I searched for the biaxial strain in the (001) plane that gives Li8S3O (Pm-3m) a band gap of 2.950 eV, accepting a deviation of 0.006 eV. All runs used PBEsol+D3(BJ) with SIESTA 5.4.2. No settings other than 0, +0.75, +1.5 and +2.25 % can be used for the runs.

At 0 %, the calculation gives 2.996 eV. Since the starting point was an extreme setting and the result was too high, the search can only move in one direction. The next candidate is +0.75 %, and it yields 2.965 eV. The last step went the right way but not far enough, so the next run was at +1.5 %, further on. It gave 2.933 eV. Between +0.75 % and +1.5 %, two adjacent settings, the result passes the target of 2.950 eV, but neither lies within the tolerance. The search therefore concludes without a match. The nearest result is that of +0.75 %, at 2.965 eV, and a straight line between the two results suggests the target would be reached at approximately +1.10 %.